At what pressure does NbN (NiAs type) reach a lattice parameter c of 5.561 Å, to within 0.003 Å? I run r2SCAN calculations in the unnamed plane-wave code to answer that. The available runs cover 0, 4, 8 and 12 GPa, with nothing in between.

The first run, at 0 GPa, gives 5.581 Å. At this point the result is too high, and pressure usually shortens the lattice parameters. That points to 4 GPa, and the run there gives 5.559 Å. This meets the target 5.561 Å within the tolerance, so no further runs are needed. Interpolating between the runs, exactly 5.561 Å would come at about 3.64 GPa.